# Lattice parameter a of ScAg (CsCl type) as a function of pressure

The task is to locate the pressure for which the lattice parameter a of ScAg (CsCl type) equals 3.3574 Å, with a tolerance of 0.0060 Å. All runs use PET-MAD-S 1.6 in UPET. Calculations are available only at 0, 2.5, 5, 7.5 and 10 GPa, so the question can be answered only for these settings.

A first calculation is made at 0 GPa and gives 3.4225 Å. As the result is too high and pressure usually shortens the lattice parameters, the search moves to 5 GPa. That run gives 3.3590 Å. Since the target of 3.3574 Å is met within the tolerance, the search stops here.